The question for Al2GaInSe6 (Cm) is at which biaxial strain in the (001) plane its mean nearest-neighbour distance reaches 2.4181 Å, within 0.0008 Å. We answer it with PET-MAD-S 1.6+D3(BJ) calculations in UPET. The choice is restricted to the settings we can actually run, which are -1.2, 0, +1.2 and +2.4 %.

First up is 0 %, giving 2.4221 Å.
So far the result is too high. We know that stretching a crystal usually moves its atoms apart, so that points to -1.2 % as the next setting. It gives 2.4177 Å.
Good enough: it is inside the tolerance band around 2.4181 Å, so no further runs are needed.